# Which of the crystals of four elements comes closest to the wanted effective electron mass

We want to find, among 11 crystals of four elements, one whose effective electron mass is 0.630 mₑ to within 0.070 mₑ. Each candidate is calculated in turn with r2SCAN in VASP 6.6.1. The geometries were taken from an earlier relaxation with PBE. From previous calculations we already know the minimum direct gap of each candidate. These values are listed here.

```
candidate           minimum direct gap (eV)
AlInCu2O4 (Imm2)                      1.301
ScGaBN3 (P3m1)                        2.639
Sr2TiPbO6 (P4/mmm)                    1.091
TiSnPb2O6 (I4mm)                      2.566
YScSi2O7 (C2)                         5.398
La2HfPbO6 (R-3)                       3.070
ScAlGa2O6 (R3)                        4.602
LuTlSeS (R3m)                         2.706
BaMgC2O6 (R-3m)                       4.775
Ca4SeCI2 (C2/m)                       1.211
AlGaPN (Pmc2_1)                       1.236
```

The choice is guided by a pattern seen in earlier results for crystals of four elements: a larger minimum direct gap mostly comes with a larger effective electron mass.

For ScGaBN3, the first candidate, the calculation yields 0.947 mₑ. The target lies below this value. The next crystal should have a smaller minimum direct gap, and AlInCu2O4, at 1.301 eV, is chosen. Its result is 0.536 mₑ. Because the result is too low, we choose TiSnPb2O6 next, whose minimum direct gap of 2.566 eV is larger. Its value is 0.733 mₑ. The search ends here without a match. Going by the results so far and the rule that guided the search, the crystal we are after should have a minimum direct gap between 1.301 eV and 2.566 eV, but none of the candidates we have not yet tried falls in that range. The closest result came from AlInCu2O4, at 0.536 mₑ.